### Finding the share of As replaced by P that gives AlAs (zinc blende) a chosen maximum zone-centre vibration frequency

In this search, the setting that changes is the share of As replaced by P, and the goal is a maximum zone-centre vibration frequency of 414.18 cm⁻¹ for AlAs (zinc blende), within 3.00 cm⁻¹. All runs use PBE in Quantum ESPRESSO 7.5. The calculations can only be carried out at a fixed set of settings, namely 0, 25, 50, 75 and 100 %.

A first calculation at 0 % yields 376.05 cm⁻¹. The first run already used a setting at one end of the available range, and its result came out too low. That leaves only settings on one side to try, so the next run uses 25 %. It gives 385.25 cm⁻¹. Still short of the target, we push on to 75 %. The run there yields 414.77 cm⁻¹. That result lies within the tolerance, and the search ends here, after three runs.